**Strain along [0001] under uniaxial stress needed for a given band gap in SiO2 (P3_121)**

Runs with PBEsol in VASP are used to find the strain along [0001] under uniaxial stress at which SiO2 (P3_121) reaches a band gap of 5.660 eV. A deviation of up to 0.006 eV is accepted. We can run at 0, +1.2, +2.4 and +3.6 %. No other settings are possible.

The first run, at 0 %, gives 5.696 eV.

The first run at an extreme setting gave a value that was too high. This leaves settings on one side only. We therefore try +2.4 %. The result is 5.647 eV.

A straight line through the two latest points suggests +1.8 %. Running at +1.2 %, as close as the settings allow, gives 5.675 eV.

The search ends without a match. Settings +1.2 % and +2.4 % are neighbours, and 5.660 eV falls between their results. Neither lies within the tolerance. Closest is +2.4 %, which gives 5.647 eV. Interpolating between the two results gives about +1.8 %.

The runs appear below in the order in which they were carried out.

| strain (%) | band gap (eV) |
|---|---|
| 0 | 5.696 |
| 2.4 | 5.647 |
| 1.2 | 5.675 |